# Searching crystals of three elements for a given transverse speed of sound

We search 10 crystals of three elements for a transverse speed of sound of 2.029 km/s, within 0.070 km/s, calculating one candidate after another with MACE-MPA-0 in MACE.

The table shows the volume per atom of every candidate, taken from earlier calculations.

```
candidate              volume per atom (Å³)
ZnSnCl6 (R-3)                         25.20
Hf2RuC (P6_3/mmc)                     15.17
MnFePt6 (P4/mmm)                      15.11
ScGa2N3 (Cm)                          12.54
TiTaB2 (P4/mmm)                       11.84
Fe2Ni3Au3 (P-4m2)                     13.97
MgAlAu (half-Heusler)                 20.24
Cd6TeSe5 (Cm)                         31.31
Co2NiCu (P-6m2)                       11.16
LiAgO (P4/mmm)                        12.34
```

For crystals of three elements, earlier results point to a pattern: when the volume per atom is larger, the transverse speed of sound is mostly lower. We choose candidates with that in mind.

For ScGa2N3, the first candidate, the transverse speed of sound is 3.494 km/s. That is too high, so the next pick has a larger volume per atom: ZnSnCl6, at 25.20 Å³. It gives 1.973 km/s. So this crystal is the one we were looking for.